To find at which uniaxial strain along x the volume per atom of SnSe2 (CdI2 type) comes to 24.96 Å³, within 0.05 Å³, we ran calculations with PBE+D3(BJ) in the unnamed plane-wave code. Runs are possible at -3, -2.5, -2, -1.5, -1, -0.5, 0, +0.5, +1, +1.5, +2, +2.5 and +3 % and at no other setting.

Starting at 0 %, the calculation gives 25.57 Å³.

With the result too high, the choice of the next setting follows from the fact that stretching a crystal usually gives it more volume. Running -1.5 % gives 25.19 Å³.

Drawing a straight line through the last two results gives about -2.41 % for the target. The closest setting that can be run is -2.5 %. It gives 24.93 Å³.

This is within the tolerance, so the search ends here after three runs.